This search looks for the biaxial strain in the (010) plane that brings the mean nearest-neighbour distance of P (Cmce) to 2.224 Å, to within 0.001 Å, using PBE+D3(BJ) in Quantum ESPRESSO 7.5. Runs are available at -0.5, 0, +0.5 and +1 % and at no other settings.

At 0 %, the opening run comes out at 2.228 Å. It is known that stretching a crystal usually moves its atoms apart. Since the value found so far is too high, the search shifts accordingly to -0.5 %, where the result is 2.223 Å. This result is close enough to the target of 2.224 Å, and the search stops.